To identify a crystal with a shear modulus of 61.30 GPa (tolerance 1.00 GPa) among 10 crystals that contain zinc, SevenNet-l3i5 calculations were run in SevenNet for one candidate at a time. The table below gives the formation energy for each candidate, as obtained in previous calculations.

```
candidate           formation energy (eV/atom)
MgZn2CdSe4 (P3m1)                       -0.805
Zn2Cd2SeS3 (Cm)                         -0.688
Zn3Cd2Te2S3 (R3m)                       -0.551
Zn3CdS2O2 (Amm2)                        -0.976
Zn4Cu2AuRh (Pmmm)                       -0.215
Mn3Zn4Ni (Cmmm)                         -0.032
MgZnCdTe3 (P3m1)                        -0.601
Ca2ZnCdO4 (P4/mmm)                      -2.010
HfZnIn2O6 (R-3)                         -2.015
Zn2CuO3 (I4/mmm)                        -0.993
```

The choice was guided by earlier results for crystals that contain zinc, in which a higher formation energy mostly went with a lower shear modulus. Starting with Zn4Cu2AuRh, we obtained 27.92 GPa. The next candidate, Zn2CuO3, was chosen for its lower formation energy of -0.993 eV/atom, because the previous value was too low. It gave 50.05 GPa. As the last result was too low, the search moved to a lower formation energy and took Ca2ZnCdO4 (-2.010 eV/atom), giving 61.72 GPa. With this result, the crystal that was looked for had been found.